Among 13 chlorine-doped crystals, a crystal with a change in volume per atom of 2.545 %, within 0.100 %, was sought. Candidates were calculated one after another using r2SCAN in the unnamed code.

The following values of distance to the site's neighbours, one per candidate, came from earlier calculations.

| candidate | crystal structure | defect | mean distance to neighbours (Å) |
|---|---|---|---|
| In2O3 | Pbcn | Cl-doped, cell of 40 atoms | 2.5225 |
| ScZrAgS4 | Imma | Cl-doped, cell of 28 atoms | 2.7607 |
| CsAg3S2 | C2/m | Cl-doped, cell of 36 atoms | 2.9701 |
| WMoN2 | P6_3/mmc | Cl-doped, cell of 32 atoms | 2.3596 |
| Ga13Ge2 | R-3m | Cl-doped, cell of 30 atoms | 2.3916 |
| ZnInAsTe | R3m | Cl-doped, cell of 28 atoms | 2.7667 |
| Ta3S5 | P1 | Cl-doped, cell of 32 atoms | 2.5290 |
| Li3AsO4 | Pmn2_1 | Cl-doped, cell of 32 atoms | 2.3213 |
| Zn3CdTe2SeS | Cm | Cl-doped, cell of 32 atoms | 2.7748 |
| Ba2LaRuO6 | R-3 | Cl-doped, cell of 30 atoms | 2.4203 |
| AlAgTe2 | I-42d | Cl-doped, cell of 32 atoms | 2.9202 |
| PdTe | NiAs type | Cl-doped, cell of 32 atoms | 2.8986 |
| Ag4TeSe5 | I4/m | Cl-doped, cell of 30 atoms | 2.8655 |

Earlier results for chlorine-doped crystals showed that those with a larger distance to the site's neighbours mostly had a smaller change in volume per atom. This guided the choice of candidates.

For the first candidate, Cl-doped Ga13Ge2, the calculated change in volume per atom was 0.635 %. To bring the value up toward the target, Cl-doped Li3AsO4 was taken next for its smaller distance to the site's neighbours of 2.3213 Å. The result was 5.933 %. The last two results, joined by a straight line, suggested a distance to the site's neighbours of about 2.3663 Å. The next run was therefore for Cl-doped WMoN2, at 2.3596 Å, and gave 3.183 %. Outcome of the search: no match. Following the results and the rule used to choose candidates, the distance to the site's neighbours of the wanted crystal was expected to lie between 2.3596 Å and 2.3916 Å. No untried candidate was in that window. The closest value, 3.183 %, came from Cl-doped WMoN2.